At which pressure does the density of CaS (rock salt) come to 2.715 g/cm³, within 0.008 g/cm³? We answer this with PBE+D3(BJ) calculations in CP2K 2026.2. Only the following settings can be computed: 0, 1, 2 and 4 GPa.

A run at 0 GPa comes first. It returns 2.675 g/cm³. The value so far is too low. We know that pressure raises the density. The next setting is therefore 2 GPa. It gives 2.758 g/cm³. Draw a straight line through the last two points. It meets the target near 1.0 GPa. At 1 GPa, the closest setting, we get 2.718 g/cm³. This is close enough. The search is complete after three runs.

Each run described above appears once in the next table. The rows follow the order of the calculations.

```
pressure (GPa)  density (g/cm³)
0                         2.675
2                         2.758
1                         2.718
```